# Search over strain along [0001] under uniaxial stress for a chosen band gap of Mg2ZnO3 (P-3m1)

This search sought the strain along [0001] under uniaxial stress giving Mg2ZnO3 (P-3m1) a band gap of 2.89 eV, within 0.01 eV. All runs used PBE with VASP 6.6.1. Runs were possible only at -1, 0, +1 and +2 %.

The search started at +2 %, which gave 2.75 eV.

The search opened at an extreme setting. The value there was under the target, so the next run moved inward to +1 %, which yielded 2.83 eV.

A straight line through the last two runs reached the target at about +0.2 %. The nearest available setting, 0 %, gave 2.89 eV.

The result fell inside the tolerance, so no further runs were made. The search took three runs.

All runs described above are listed below in the order in which they were made.

```
strain (%)	band gap (eV)
2	2.75
1	2.83
0	2.89
```